Tuning the uniaxial stress of Nb2Se3 (P2_1/m) by strain along [100] under uniaxial stress

We want to find the strain along [100] under uniaxial stress at which Nb2Se3 (P2_1/m) has a uniaxial stress of 1.866 GPa, to within 0.200 GPa. The calculations are done with PET-OMAD-S in UPET 0.3.1. No settings other than -2.4, -1.2, +1.2 and +2.4 % can be used for a run.

The first run, at +1.2 %, gives 1.050 GPa.

Known from physics: more stretching needs more tensile stress. With the current value too low, the search moves to +2.4 % and obtains 1.922 GPa. With this, the target of 1.866 GPa is met within the tolerance, and the search stops.